We screen 13 crystals that contain mercury for an effective hole mass of 0.42 mₑ, allowing 0.01 mₑ, with sequential PBEsol calculations in GPAW. We list the minimum direct gap of all candidates, taken from earlier calculations, in the table below.

| candidate | structure | minimum direct gap (eV) |
|---|---|---|
| MgZnHgTe3 | Imm2 | 0.724 |
| Cd3HgSeS3 | Pm | 0.377 |
| MgHgSe2 | P3m1 | 0.318 |
| K2Hg3Sn2S8 | C2 | 1.848 |
| HgPb5Te5S | Cm | 0.896 |
| CaZnHgS3 | P3m1 | 0.781 |
| Mg3Zn2Hg3Se8 | Cmm2 | 0.619 |
| Zn2CdHgS4 | Cm | 0.841 |
| Li2HgSnSe3S | Cm | 0.914 |
| ZrHgS3 | R-3c | 1.033 |
| In2HgTe4 | I-4 | 0.515 |
| Mg2CdHgTe4 | Cm | 1.012 |
| ZnHgS2 | R3m | 0.393 |

In earlier results for crystals that contain mercury, crystals with a larger minimum direct gap mostly show a larger effective hole mass. The search relies on this trend.

1. The search begins with K2Hg3Sn2S8, which yields 0.91 mₑ.
2. The value exceeds the target. We therefore choose Li2HgSnSe3S, whose minimum direct gap is smaller at 0.914 eV, and obtain 0.37 mₑ.
3. From a straight line through the two most recent results, the target corresponds to a minimum direct gap of about 1.000 eV. The closest remaining crystal is Mg2CdHgTe4 (1.012 eV), with a result of 0.24 mₑ.
4. Against expectation, the result for Mg2CdHgTe4 is further from the target, so the minimum direct gap gives only partial guidance. We keep searching. Since the result is too low, the next candidate has a larger minimum direct gap. ZrHgS3 (1.033 eV) gives 0.42 mₑ.

With this result inside the tolerance, the search identifies this crystal and concludes after four runs.